Search among single layers for a target electron affinity

Using HSE03 in VASP 6.6.1, we calculate the electron affinity of 11 single layers one by one until one reaches 4.368 eV within 0.040 eV. Relaxation of the structures was done earlier, with PBEsol. Earlier calculations give the following band gap for the candidates:

\begin{tabular}{lr}
\hline
candidate & band gap (eV) \\
\hline
BaBi2Te4 & 1.535 \\
ZrS3 & 1.757 \\
CoNiBr4 & 2.725 \\
TiCdBr6 & 2.420 \\
In2Se3 & 0.934 \\
Sn3Se4S2 & 1.565 \\
ZrTi3Se4S4 & 0.157 \\
Sc2Se3 & 2.004 \\
GeSnSb4S8 & 0.744 \\
PtS2 & 2.441 \\
PbSe & 1.549 \\
\hline
\end{tabular}

Among single layers, a larger band gap has mostly gone with a smaller electron affinity in earlier results, and the choice follows this.

1. Starting with ZrS3, we obtain an electron affinity of 4.654 eV.
2. Too high. We move to a larger band gap and take Sc2Se3 (2.004 eV), which gives 4.638 eV.
3. Since the value is too high, we pick TiCdBr6, whose band gap is larger at 2.420 eV. The result is 5.243 eV.
4. Contrary to the rule of thumb, TiCdBr6 moved the result away from the target. Band gap alone does not decide it, and we go on. Since the value is too high, we pick CoNiBr4, whose band gap is larger at 2.725 eV. The result is 4.323 eV.
5. Linear estimate from the last two results: band gap about 2.710 eV. Nearest remaining: PtS2, with 2.441 eV, giving 4.393 eV.

With the target, 4.368 eV, met, this is the crystal sought. The search ends after five runs.